The task is to find, among 11 crystals that contain sulfur, a crystal with a minimum direct gap of 1.1 eV, within 0.1 eV. Candidates are calculated one after another with PBEsol+D3(BJ) in SIESTA 5.4.2. The crystal structures had been relaxed with PBE before these calculations.

Each candidate's mean atomic mass is available beforehand and is shown in the table.

| candidate | structure | mean atomic mass (u) |
|---|---|---|
| CsAgH4SO5 | Cm | 29.7 |
| Mg2SeS | R3m | 39.9 |
| LaSO | Cmce | 62.3 |
| ZnS | R3m | 48.7 |
| Zn5TeSeS3 | Imm2 | 63.0 |
| CsCuH4SO5 | Cm | 26.0 |
| Zn5CdSeS5 | P3m1 | 56.5 |
| InPS4 | I-4 | 45.7 |
| Zn3HgS4 | Cm | 65.6 |
| AlAgSeS | Cc | 61.5 |
| CsKH4SO5 | Cm | 24.0 |

Among crystals that contain sulfur, a higher mean atomic mass has mostly been found together with a smaller minimum direct gap in earlier results. The search makes use of this.

For AlAgSeS, taken first, the result is 1.5 eV. Since the value lies above the target, Zn3HgS4 follows, with its higher mean atomic mass of 65.6 u. It yields 1.2 eV. The result falls within the tolerance, and the search among the crystals stops here after two runs.